At which pressure does the density of Ge2Sn4Te3Se3 (P2/m) come to 6.922 g/cm³, within 0.040 g/cm³? Calculations with PET-MAD-S 1.6 in UPET answer this. Runs are available only at the following settings: 0, 2, 4 and 8 GPa.

At 2 GPa, the starting point, the result is 6.333 g/cm³. At this point the value is too low. We know that pressure raises the density. Following that, the next choice is 4 GPa, and the result is 6.555 g/cm³. A linear estimate from the last two runs points to about 7.3 GPa. The run is made at 8 GPa, the nearest available setting, and yields 6.937 g/cm³. That falls within the tolerance, which completes the search in three runs.

The table below lists all of these runs in the order in which they were made.

```
pressure (GPa)  density (g/cm³)
2                         6.333
4                         6.555
8                         6.937
```